The task: find the pressure at which MgAl2SnO6 (R32) has a volume per atom of 9.41 Å³, to within 0.04 Å³. Each run is an r2SCAN calculation in the unnamed plane-wave code. Only the settings 0, 4, 8 and 12 GPa are available for runs.

The search begins at 0 GPa, which gives 9.52 Å³. So far the result is too high. We know that pressure lowers the volume per atom, so we move to 8 GPa and get 9.16 Å³.

From the last two runs, a linear estimate puts the target at about 2.4 GPa. At 4 GPa, the nearest available setting, the result is 9.33 Å³. Neither 0 GPa nor 4 GPa lands within the tolerance, although their results lie on either side of 9.41 Å³. Of the two, 4 GPa comes closest, with 9.33 Å³. Linear interpolation suggests the target would be met at about 2.3 GPa.